Task: among 17 crystals that contain aluminium, find one with a longitudinal speed of sound of 5.243 km/s, within 0.100 km/s. I compute one candidate at a time, using PBEsol in SIESTA. I start from the mean nearest-neighbour distances calculated earlier for each candidate.

| candidate | mean nearest-neighbour distance (Å) |
|---|---|
| La3AlGe (Pm-3m) | 3.057 |
| AlGa2As3 (I-4m2) | 2.466 |
| Al3CuAs2Se2 (P-4m2) | 2.442 |
| NaMg2AlSe4 (I-42m) | 2.505 |
| Al3As2P (P3m1) | 2.421 |
| AlSb (wurtzite) | 2.676 |
| Li2AlRu (F-43m) | 2.583 |
| AlGa2P3 (I-4m2) | 2.370 |
| Al2Cd (CdI2 type) | 2.866 |
| Al2SbP (P3m1) | 2.464 |
| AlIn2Sb3 (I-4m2) | 2.757 |
| AlInP2 (P-4m2) | 2.432 |
| AlGa2InSb4 (Pmm2) | 2.689 |
| TiAlAg (P3m1) | 2.822 |
| Al2AsP (R3m) | 2.404 |
| AlGa2As2P (Imm2) | 2.409 |
| Lu2MgAl (Heusler) | 3.075 |

My choice follows earlier results for crystals that contain aluminium, in which the longitudinal speed of sound is mostly lower where the mean nearest-neighbour distance is larger.

Starting with AlSb: 4.699 km/s. That is below the target. Next is NaMg2AlSe4, with a smaller mean nearest-neighbour distance of 2.505 Å. Result: 3.928 km/s. NaMg2AlSe4 went the wrong way, contrary to the rule of thumb. The mean nearest-neighbour distance does not decide everything. The search goes on. To bring the value up, I picked Al2AsP, with a smaller mean nearest-neighbour distance (2.404 Å), and got 6.640 km/s. A linear estimate gives a mean nearest-neighbour distance of about 2.456 Å. Among the remaining candidates, Al2SbP is closest with 2.464 Å. It gives 5.656 km/s. A straight line through the last two results puts the target at a mean nearest-neighbour distance of about 2.489 Å. Of those left, AlGa2As3 comes nearest, at 2.466 Å. It gives 5.193 km/s. This is the crystal I was looking for.